This study searches among 12 crystals that contain scandium for one with a band gap of 3.23 eV, to within 0.10 eV, calculating candidates one by one with PBEsol in Quantum ESPRESSO.

For each candidate, the mean nearest-neighbour distance has been computed before. The following table lists these values.

| candidate | structure | mean nearest-neighbour distance (Å) |
|---|---|---|
| Y3Sc2GaN6 | P2/m | 2.232 |
| ScBe5 | P6/mmm | 2.252 |
| Sc3Ga3WO12 | R3 | 1.930 |
| ScAlN2 | P-4m2 | 1.966 |
| Sc2GaInS6 | P-6m2 | 2.482 |
| Na2LiScF6 | Fm-3m | 2.131 |
| ScGaIn2N4 | P-42m | 2.033 |
| Y2Sc2AlPN4 | Imm2 | 2.205 |
| ScAl2InN4 | P-42m | 1.967 |
| La2YScO6 | Amm2 | 2.194 |
| ScPb2SbO6 | Fm-3m | 2.166 |
| Sc2GaIn3N6 | C2/m | 2.213 |

Previous work on crystals that contain scandium indicates that a larger mean nearest-neighbour distance usually accompanies a smaller band gap. This relation helps decide which candidate to try next.

For Na2LiScF6, the first candidate, the result is 6.21 eV.

The value is above the target. The next candidate therefore has a larger mean nearest-neighbour distance: ScBe5, at 2.252 Å, gives 0.00 eV.

Joining the last two results with a straight line points to a mean nearest-neighbour distance of about 2.189 Å. Among those still untried, La2YScO6 (2.194 Å) is nearest, and its result is 3.29 eV.

This crystal is therefore the one that was looked for, and the search ends here.